The task was to find, among 12 crystals that contain niobium, one whose minimum direct gap was 2.420 eV within 0.100 eV. Candidates were calculated one at a time with optB88-vdW in CP2K.

The table below lists the volume per atom of each candidate from earlier calculations.

| candidate | volume per atom (Å³) |
|---|---|
| Nb2Pd3S8 (Pbam) | 20.4 |
| NbSbCl8 (Cmmm) | 27.1 |
| Nb2O5 (C2/c) | 12.3 |
| RbNbO3 (Amm2) | 13.9 |
| Li3NbS4 (P-43m) | 26.9 |
| NbSbF8 (Cmmm) | 14.4 |
| Nb2Pd3Se8 (Pbam) | 23.4 |
| KNbO3 (Amm2) | 13.2 |
| LiNbO3 (R-3) | 11.4 |
| Nb2Pd3Te8 (Pbam) | 28.6 |
| NbAlC2 (P6_3mc) | 13.3 |
| Nb2O5 (P2/m) | 14.2 |

The choice was guided by earlier results for crystals that contain niobium: a larger volume per atom mostly went with a smaller minimum direct gap. The first candidate was RbNbO3, with a minimum direct gap of 3.041 eV. Too high: the next choice was NbSbF8, whose volume per atom was larger at 14.4 Å³. The result was 2.418 eV. It met the target of 2.420 eV, so no further crystals were examined.